**Finding the thickness of a film with (110) faces that gives BP (zinc blende) a target band gap**

The target here is a band gap of 0.54 eV for BP (zinc blende), accepted within 0.02 eV. Runs at different values of the thickness of a film with (110) faces are calculated with PBE in the unnamed plane-wave code until one meets it. No run can be made at settings other than 6.4, 8, 9.6 and 11.3 Å.

At 6.4 Å, the first calculation gives 0.63 eV. The first run used the setting at one end of the available range, and its result was too high. Only settings on one side of it remain, so the next run uses 9.6 Å, which gives 0.50 eV.

The target falls between the results for 6.4 Å and 9.6 Å, so a setting between them is chosen next: 8 Å, which gives 0.55 eV. With this result inside the tolerance, the workflow stops, having used three runs in total.

For reference, the following table gives each run in sequence, as it was performed.

| thickness (Å) | band gap (eV) |
|---|---|
| 6.4 | 0.63 |
| 9.6 | 0.50 |
| 8 | 0.55 |